For GaN (wurtzite), the pressure is sought at which the width of the top valence band equals 3.09 eV within a tolerance of 0.05 eV. The width of the top valence band is calculated with r2SCAN using the unnamed code. Calculations are available only at -2, -1, 0, 7, 15, 30, 50, 75 and 100 GPa.

Initially, a run is made at -2 GPa. It returns 2.81 eV.

A value that is too low at the very edge of the range leaves only one direction open. Accordingly, 15 GPa is tried next, with a result of 3.09 eV.

This satisfies the tolerance. The search therefore ends, having required two runs in total.